Controlling the density of Pb2SeS (R-3m) with the biaxial strain in the (0001) plane: a worked exercise

Exercise: find the biaxial strain in the (0001) plane for which the density of Pb2SeS (R-3m) equals 7.845 g/cm³ to within 0.010 g/cm³. We use PET-MAD-S 1.6, as implemented in UPET. The allowed settings are -1.5, -0.75, 0, +0.75 and +1.5 %, and no others.

The first run is at 0 %. It gives 7.753 g/cm³. We have a value that is too low. It is known that stretching a crystal usually lowers its density. That points the search toward -1.5 %. With -1.5 % we obtain 7.852 g/cm³. That is close enough to 7.845 g/cm³. No further run is needed. A finer estimate by interpolation puts exactly 7.845 g/cm³ at about -1.394 %.